Goal: a mean nearest-neighbour distance of 2.5386 Å ± 0.0010 Å for ZrS2 (single layer), by varying the biaxial strain in its plane. Calculations: PBEsol, VASP. Runs can be made at -1.5, -0.75, 0, +0.75 and +1.5 % only.

At 0 %: 2.5497 Å. So far the value is too high, and stretching a crystal usually moves its atoms apart. This points to -0.75 %, giving 2.5441 Å.

A linear estimate puts the target at about -1.49 %, so -1.5 % is next and gives 2.5386 Å. This is within the tolerance of the target, so the search ends.